Selection of a crystal with a target maximum instantaneous d-shell moment from crystals that contain germanium

Calculations with PBEsol+DMFT in w2dynamics were performed for one candidate at a time, in order to identify among 15 crystals that contain germanium one whose maximum instantaneous d-shell moment is 2.12 μB, within 0.06 μB. The structures used had been relaxed beforehand with PBEsol. DMFT describes the paramagnet at 600 K.

For each candidate, the maximum lasting d-shell moment is known from previous calculations and is shown in the table below.

```
candidate    structure  max. lasting moment of a d shell (μB)
Mn2SiGe           P2_1                                  0.860
MnFe2Ge        Heusler                                  2.765
Ti2SiGe         Pmc2_1                                  0.061
Fe6SiGeB           P-6                                  1.512
TiCoGe           P-62m                                  0.237
Mn3Fe3Ge2         Pmmm                                  2.587
CrCoGe        P6_3/mmc                                  2.198
V2SiGe          Pmc2_1                                  0.609
MnAlGe          P4/nmm                                  1.803
Mn3Ge2Pb        P6/mmm                                  1.962
Fe6Ge2B          P-62m                                  1.622
Fe6SiGe2         P-62m                                  1.696
CrCo2Ge        Heusler                                  2.842
Mn3Fe6SiGe2       Immm                                  2.770
FeGe2           I4/mcm                                  0.789
```

The selection was guided by earlier results for crystals that contain germanium, in which a larger maximum lasting d-shell moment is mostly accompanied by a larger maximum instantaneous d-shell moment. For Mn3Fe3Ge2, the first candidate, the calculation gave 2.95 μB. A crystal with a smaller maximum lasting d-shell moment was needed after this high value, and Fe6SiGeB, at 1.512 μB, was calculated, giving 2.14 μB. The search was accordingly concluded, this crystal being the one that was looked for.